Screening crystals of four elements for a chosen band gap

The task is to find, among 9 crystals of four elements, a crystal with a band gap of 4.4 eV, give or take 0.2 eV. We compute the candidates one by one with AM05 in Quantum ESPRESSO. Before the calculations, the structures were relaxed with PBEsol. The table lists the known mean atomic mass of every candidate.

```
candidate           mean atomic mass (u)
Li2HClO (Pnma)                      13.3
SrCaZr2O6 (P4/mmm)                  40.6
LaYAl2O6 (R32)                      37.8
Cs2GaTlCl6 (Fm-3m)                  75.3
CsRbZrF6 (P-3m1)                    47.1
GaTlTeSe (Fmmm)                    120.2
MgReBiSb (I4/mmm)                  135.3
NaLiAs2Se4 (Cm)                     62.0
PdPtSiGe (Pm)                      100.6
```

Earlier results show a trend for crystals of four elements. A higher mean atomic mass usually comes with a smaller band gap. We choose candidates with this in mind. For Cs2GaTlCl6, the first candidate, the band gap is 2.1 eV. Below target. SrCaZr2O6 has a lower mean atomic mass, 40.6 u, and gives 3.3 eV. That falls short. A lower mean atomic mass should help, so we take Li2HClO with 13.3 u. It yields 5.4 eV. A line through the last two points suggests a mean atomic mass of roughly 26.3 u. Among those left, LaYAl2O6 is closest at 37.8 u and gives 4.5 eV. This crystal fits, and the search is done after four runs.